**Pressure as a handle on the mean nearest-neighbour distance of TaNb3O8 (C222)**

For TaNb3O8 (C222), the task is to tune the pressure until the mean nearest-neighbour distance is 1.9768 Å to within 0.0010 Å. The calculations were done with PBEsol in VASP. Keep in mind that runs are only possible at 0, 4, 8 and 16 GPa, so the answer has to be one of those settings.

The first setting tried is 0 GPa, which gives 1.9920 Å.
As the value is too high and pressure usually brings the atoms closer together, the search shifts to 8 GPa. That run gave 1.9766 Å.
Good enough, as it's inside the tolerance, and the search ends there.